**Setting the band gap of BaSrTi2O6 (P4/mmm) by shear strain between [110] and [001]**

At which shear strain between [110] and [001] does the band gap of BaSrTi2O6 (P4/mmm) reach 1.71 eV, within 0.01 eV? Calculations with PBE in CP2K are used to find out. Runs can be done only at 0, +2.25, +4.5 and +6.75 %, and at no other settings.

Run one is at +4.5 % and comes out at 1.66 eV. The value is too low so far. One run is not enough to tell which direction helps, so we try +6.75 % next, which gives 1.58 eV. Drawing a straight line through the last two results puts the target near +3.1 %. We run the nearest available setting, +2.25 %, and get 1.71 eV. That is within tolerance of the target, so the search stops here after three runs.

Below is a summary of all runs, in the same order in which they were carried out.

```json
[
  {"strain (%)": 4.5, "band gap (eV)": 1.66},
  {"strain (%)": 6.75, "band gap (eV)": 1.58},
  {"strain (%)": 2.25, "band gap (eV)": 1.71}
]
```